# Finding the biaxial strain in the (010) plane that sets the mean nearest-neighbour distance of AuSn4 (Ccce)

The mean nearest-neighbour distance of AuSn4 (Ccce) should come to 2.9125 Å, give or take 0.0009 Å. We vary the biaxial strain in the (010) plane and compute the mean nearest-neighbour distance with PBE in VASP 6.6.1. Calculations exist for -0.8, 0, +0.8 and +1.6 % and for no other settings.

A first calculation at 0 % returns 2.9086 Å. The value so far is too low. Since stretching a crystal usually moves its atoms apart, the next setting is +0.8 %. It gives 2.9123 Å. This is within the tolerance, so the search ends.